Looking through crystals that contain aluminium for a crystal with a given volume per atom

We search 14 crystals that contain aluminium for one with a volume per atom of 33.0 Å³ to within 1.0 Å³, running r2SCAN calculations in VASP one candidate at a time. Here are the candidates together with their known mean atomic mass.

| candidate | structure | mean atomic mass (u) |
|---|---|---|
| Al3Sb2As | I-4m2 | 67 |
| Ti4Al7Rh | Pmmm | 40 |
| AlC | P6_3/mmc | 19 |
| AlAgHg2Te4 | I-42m | 131 |
| AlInO3 | R32 | 38 |
| Al3Ir | R-3m | 68 |
| ScAl2GaP4 | Pm | 37 |
| TaAl | P4/mmm | 104 |
| Al3In2N5 | R-3m | 38 |
| Sc3AlO | Pm-3m | 36 |
| Al6As3PN2 | P31m | 37 |
| AlIn3Ag4Te8 | C2 | 114 |
| VAlO4 | Cmmm | 24 |
| ScAl3Ga2N6 | C2/m | 29 |

For crystals that contain aluminium, earlier results suggest a simple guide: a higher mean atomic mass usually comes with a larger volume per atom.

Our first calculation is for Sc3AlO, and it gives a volume per atom of 16.8 Å³. Since the result is below the target, we pick a crystal with a higher mean atomic mass, namely TaAl (104 u). It gives 16.6 Å³. The rule of thumb does not hold for TaAl, whose result moved away from the target. Other factors besides the mean atomic mass matter, so we carry on. With the result below the target, the next choice is AlAgHg2Te4, which has a higher mean atomic mass of 131 u. Its result is 33.0 Å³. This crystal is the one we were looking for, and the search stops here.